On finding a specified volume per atom among crystals that contain lithium

The target is a volume per atom of 17.53 Å³, with a tolerance of 0.70 Å³, and the candidates are 11 crystals that contain lithium. Their volume per atom is calculated individually with PET-MAD-S 1.6 in UPET.

The table below gives the known mean atomic mass of every candidate.

```
candidate,structure,mean atomic mass (u)
SrLi4Se2I2,P4/mmm,59
LiCu2Sn,P6_3/mmc,63
Li3Sb,Fm-3m,36
Li2BiSbO6,P4/m,44
LiPTe2,R3m,73
Li4AgCl5,R-3m,31
Li6MgF8,Fm-3m,15
NaLiC2,Imm2,13
LiPd,WC type,57
LiIn3,Cu3Au type,88
LiAlCd2Se4,I-42m,72
```

For crystals that contain lithium, previous calculations indicate that the volume per atom is mostly larger where the mean atomic mass is higher. The candidates are selected on this basis. The first calculation, for LiAlCd2Se4, yields a volume per atom of 25.91 Å³. Since the value is too high, the search moves to a lower mean atomic mass and takes Li3Sb (36 u), which yields 17.46 Å³. Since this crystal matches the target of 17.53 Å³, the search concludes with it.